The aim here is to find the thickness of a film with (111) faces at which the minimum direct gap of Mg2Ge (antifluorite) comes to 1.182 eV, within 0.005 eV. Each step is an SCAN calculation run in VASP. Before these calculations, the structures were relaxed using PBEsol, which is not the method used for the values here. Since calculations could be done at 7.3, 11, 14.7 and 18.4 Å only, the question must be answered among these values.

The first run, at 11 Å, gives 1.118 eV. This is too low, and a single run does not tell us which way to move, so a second run is made at 7.3 Å. It gives 1.083 eV.

The last step went the wrong way, so the next run is at 14.7 Å, on the other side. It gives 1.154 eV. The last step went the right way but not far enough, so we move on to 18.4 Å. It gives 1.182 eV. Since this is within the tolerance of the target value, the search is complete after four runs.